### What biaxial strain in the (10-10) plane gives Lu3CuTe2S3 (P-62m) the density we want?

We want the biaxial strain in the (10-10) plane at which Lu3CuTe2S3 (P-62m) has a density of 4.888 g/cm³, to within 0.010 g/cm³, and we find it with PBE calculations in GPAW 26.7.0. Only -3, -1.5, 0, +1.5 and +3 % are available as settings for the runs.

At 0 %, the first calculation comes out at 4.762 g/cm³. The value so far is too low. Since stretching a crystal usually lowers its density, the next setting to try is −1.5 %, which gives 4.822 g/cm³.

A linear estimate from the last two runs points to about −3.1 %. The nearest setting we can use is −3 %, and it gives 4.892 g/cm³. At −3 % the value is 4.892 g/cm³, close enough to 4.888 g/cm³. The search took three runs.